**Finding the strain along [001] under uniaxial stress at which SiGeO4 (Cmmm) reaches a target minimum direct gap**

The task is to find the strain along [001] under uniaxial stress at which SiGeO4 (Cmmm) has a minimum direct gap of 3.200 eV, to within 0.020 eV. Each run uses revPBE in GPAW 26.7.0. Before these calculations, all structures were relaxed with a different method, PBEsol. Runs can only be done at -1.2, 0, +1.2 and +2.4 %. Nothing in between is available.

A first run at +2.4 % gives a value of 2.949 eV. Run 1 was at an end of the available range. The value was too low. The search continues on the one remaining side. Setting 0 % gives 3.204 eV. This meets the tolerance, which ends the search after two runs. Interpolation puts the setting for exactly 3.200 eV at roughly +0.04 %.